Among 13 crystals that contain oxygen, one is sought whose volume per atom equals 9.990 Å³, to within 0.200 Å³. Candidates are calculated one after another with LDA, using the unnamed code.

The table below gives the mean atomic mass, known in advance, for every candidate.

| candidate | mean atomic mass (u) |
|---|---|
| Bi2SeO2 (I4/mmm) | 106 |
| BaSiO3 (cubic perovskite) | 43 |
| SiO2 (P3_221) | 20 |
| GeO2 (rutile) | 35 |
| Ba2ScSnO6 (Fm-3m) | 53 |
| MgO (rock salt) | 20 |
| Ba2ScHfO6 (Fm-3m) | 59 |
| NbSi3O8 (Cmmm) | 25 |
| SrSiO3 (cubic perovskite) | 33 |
| Hf3NbO8 (Cmmm) | 63 |
| Ba2ScTiO6 (Fm-3m) | 46 |
| Ti3NbO8 (Cmmm) | 30 |
| HfO2 (P4_2/nmc) | 70 |

Prior results for crystals that contain oxygen suggest that the volume per atom is mostly larger where the mean atomic mass is higher, and the search makes use of this relation.

1. For MgO, the first candidate, the volume per atom is found to be 8.993 Å³.
2. As the result is too low, Ti3NbO8 is chosen next, its mean atomic mass of 30 u being higher. It produces 9.126 Å³.
3. The value lies below the target. The next candidate is therefore GeO2, with a higher mean atomic mass of 35 u, and its calculation yields 9.156 Å³.
4. This result is too low, so a crystal with a higher mean atomic mass is taken next: BaSiO3, whose mean atomic mass is 43 u. It gives 10.487 Å³.

Taken together with the guiding rule, the results place the mean atomic mass of the desired crystal between 35 u and 43 u, in keeping with the target of 9.990 Å³. No candidate yet to be examined has a mean atomic mass in this range, and the search therefore concluded without a result. Of the crystals computed, BaSiO3 came closest, with 10.487 Å³.